## Matching a wanted elastic constant C11 among crystals of space group P3m1

Which of 11 crystals of space group P3m1 has an elastic constant C11 of 76.4 GPa, give or take 10.0 GPa? To answer this, we calculate the elastic constant C11 of one candidate after another, using SevenNet-0 in SevenNet 0.13.0. From earlier calculations we know the volume per atom of each candidate, and these values are collected in the table that follows.

| candidate | volume per atom (Å³) |
|---|---|
| In2Co2NiAu | 15.2 |
| Be3HgSeS3 | 17.3 |
| HfTiSO | 13.7 |
| Ti2CoNi2Si4 | 13.8 |
| Al6CoPt3 | 15.7 |
| NbSi7C8 | 10.9 |
| KTlSnF6 | 17.5 |
| LiGa2AgO4 | 12.7 |
| ZrSi2C3 | 12.3 |
| Al3NiPtRh | 13.5 |
| Cd6TeSe5 | 31.0 |

For crystals of space group P3m1, earlier results suggest that a larger volume per atom mostly goes with a lower elastic constant C11. This trend helps us decide which candidate to try next. We start with ZrSi2C3, whose elastic constant C11 comes out as 314.0 GPa. The result lies above the target. Following the rule of thumb, we pick a crystal whose volume per atom is larger, namely Cd6TeSe5 (31.0 Å³), and obtain 56.8 GPa. The result lies below the target. Following the rule of thumb, we pick a crystal whose volume per atom is smaller, namely KTlSnF6 (17.5 Å³), and obtain 41.8 GPa. The result for KTlSnF6 moved away from the target, against the rule of thumb, so the volume per atom is not all that counts. We continue the search. Because the value is below the target, we look for a smaller volume per atom and take Al6CoPt3 (15.7 Å³). Its result is 184.4 GPa. A straight line through the last two results puts the target at a volume per atom of about 17.1 Å³. Of the candidates left, Be3HgSeS3 is closest, at 17.3 Å³. It gives 80.8 GPa. This matches the target of 76.4 GPa, so the search stops after five runs.